The task is to find, among 10 films with (001) faces, a crystal whose surface energy is 3.0 J/m² within 0.1 J/m². The calculations use MACE-MPA-0+D3(BJ) in MACE. They are done one candidate at a time.

The mean nearest-neighbour distance of every candidate is known from earlier calculations. Here they are.

```
candidate      crystal structure    film  mean nearest-neighbour distance (Å)
Al4GeO8(001)                C2/m   7.6 Å                               1.7903
GeO2(001)               P4_12_12   7.2 Å                               1.7271
SiO2(001)                 rutile   8.1 Å                               1.7079
SrTe(001)              rock salt  13.4 Å                               3.2738
SrSi2(001)                P4_132   8.1 Å                               2.6364
Na2Be2O3(001)             P2_1/c   9.8 Å                               1.7839
GdScO3(001)                 Pnma   5.4 Å                               2.0648
SnS2(001)                  Fd-3m  10.3 Å                               2.5268
Al2O3(001)                  C2/m  10.9 Å                               1.7723
YN(001)                rock salt   9.7 Å                               2.3624
```

Earlier results for films with (001) faces show a trend. Those with a larger mean nearest-neighbour distance mostly have a lower surface energy. We use this to guide the choice. First candidate: SrTe(001), with a surface energy of 0.5 J/m². Below the target, so we move to a smaller mean nearest-neighbour distance. GeO2(001) (1.7271 Å) yields 1.5 J/m². Too low. The next choice is SiO2(001), whose mean nearest-neighbour distance is smaller, at 1.7079 Å. Its result is 3.0 J/m². The target was 3.0 J/m². This crystal meets it, so the search stops here.